The aim of this search is to identify, among 13 crystals of two elements, one whose effective electron mass equals 0.486 mₑ to within 0.020 mₑ. Each candidate was calculated individually with GPAW at the PBEsol level.

The table below gives the minimum direct gap of each candidate, taken from earlier calculations.

```
candidate  structure  minimum direct gap (eV)
SnO2           I-42d                     2.37
ZnTe          P6_422                     0.48
Sc2Se3         P-3m1                     1.79
Si3N4         P6_3/m                     4.35
TlBr       CsCl type                     1.53
B6P             R-3m                     2.42
CaF2            Pnma                     7.67
CaF2        fluorite                     7.47
Al2Se3            R3                     1.13
CdSe        wurtzite                     0.54
Ta2S5           Pbam                     0.57
BaSe       rock salt                     2.00
Na2Te3          Cmce                     0.59
```

Earlier results for crystals of two elements show that those with a larger minimum direct gap mostly have a larger effective electron mass, and this trend was used to guide the choice of candidates.

For CdSe, taken first, the result is 0.055 mₑ. Since the result is too low, a candidate with a larger minimum direct gap was selected, namely CaF2 (fluorite) (7.47 eV), which gives 0.546 mₑ. Being above the target, this result points to a smaller minimum direct gap. Si3N4, with 4.35 eV, was therefore calculated next and gives 0.495 mₑ. This crystal is therefore the one sought, and the search ends here.